### Biaxial strain in the (0001) plane needed to reach a target Fermi velocity in CdCoO2 (R-3m)

For CdCoO2 (R-3m), the question is which biaxial strain in the (0001) plane gives a Fermi velocity of 0.727 ×10⁵ m/s, within 0.020 ×10⁵ m/s. Calculations with PBEsol, run in Quantum ESPRESSO, are used to answer it. Keep in mind that runs exist only for 0, +1.2, +2.4 and +3.6 %, so the answer must be one of these settings.

The search starts at 0 %, and the value there is 1.071 ×10⁵ m/s. The search began at one boundary of the settings, where the value proved too high. Moving to the only side left, it tries +1.2 % and finds 0.893 ×10⁵ m/s. A linear estimate from the last two results puts the target near +2.3 %. We run the closest available setting, +2.4 %, and obtain 0.725 ×10⁵ m/s. This meets the target within the tolerance, and the search stops after three runs.